The biaxial strain in the (0001) plane at which TiTaAl2 (P3m1) attains a volume per atom of 17.053 Å³, within 0.040 Å³, is sought through calculations with SevenNet-l3i5 in SevenNet. Values exist only at -2.4, -1.2, 0, +1.2 and +2.4 %, with no intermediate settings.

At -1.2 % the result is 16.864 Å³.
With the current value too low, the search moves to 0 %, because stretching a crystal usually gives it more volume. This setting gives 17.079 Å³.
This meets the target within the tolerance and concludes the search.